# Crystals of space group C222_1 screened by shear modulus

This experiment searches 8 crystals of space group C222_1 for a shear modulus of 28.59 GPa, with a tolerance of 0.20 GPa. The shear modulus of each candidate is obtained separately with GFN1-xTB in tblite 0.8.0. The candidates and their volume per atom, as obtained in earlier calculations, are set out below.

| candidate | volume per atom (Å³) |
|---|---|
| AlGa2As3 | 23.2 |
| In3AsP2 | 27.0 |
| Si2Ge3Sn | 24.4 |
| Si3GeSnC5 | 11.8 |
| AlGaIn3P5 | 24.4 |
| AlGa2AsP2 | 22.3 |
| AlGaInP3 | 23.1 |
| Al3As2P | 21.5 |

Within crystals of space group C222_1, the volume per atom and the shear modulus have so far tended to move in opposite directions, those with a larger volume per atom mostly having a lower shear modulus. This informs the selection. Candidate 1: AlGa2AsP2. Result: 34.41 GPa. The result exceeds the target. The next candidate therefore has a larger volume per atom: AlGa2As3 (23.2 Å³), which gives 28.60 GPa. This crystal meets the target of 28.59 GPa, which concludes the search after two runs.